Screening of crystals of two elements for minimum direct gap

The search seeks, among 11 crystals of two elements, one with a minimum direct gap of 3.7 eV to within 0.2 eV, calculating each candidate in turn with PBEsol+D3(BJ) in GPAW. All structures are those obtained by prior relaxation with PBE. The table lists the known mean atomic mass of every candidate.

| candidate | structure | mean atomic mass (u) |
|---|---|---|
| GaP | wurtzite | 50.35 |
| BaO2 | I4/mmm | 56.44 |
| SiO2 | P4_12_12 | 20.03 |
| SiO2 | P3_221 | 20.03 |
| Si3N4 | P6_3/m | 20.04 |
| Al2S3 | R-3c | 30.03 |
| ZnS | P6_3mc | 48.72 |
| ZnTe | P6_3mc | 96.49 |
| CdS | NiAs type | 72.23 |
| CdF2 | fluorite | 50.14 |
| SnO2 | rutile | 50.24 |

Among crystals of two elements, a higher mean atomic mass has mostly gone with a smaller minimum direct gap in earlier results. The choice of candidates follows this rule.

For GaP, the first candidate, the minimum direct gap comes out as 1.3 eV.

Too low, so the search turns to a lower mean atomic mass, choosing SiO2 (P4_12_12) (20.03 u), which gives 5.5 eV.

From the last two results, a linear estimate gives a mean atomic mass of about 33.02 u. The closest candidate left is Al2S3 (30.03 u), which gives 2.6 eV.

A straight line through the last two results puts the target at a mean atomic mass of about 26.24 u. Of those left, Si3N4 comes nearest (20.04 u) and gives 4.2 eV.

The results so far and the search rule place the sought crystal at a mean atomic mass between 20.04 u and 30.03 u, but none of the remaining candidates falls in this range. The closest result, 4.2 eV, was obtained for Si3N4.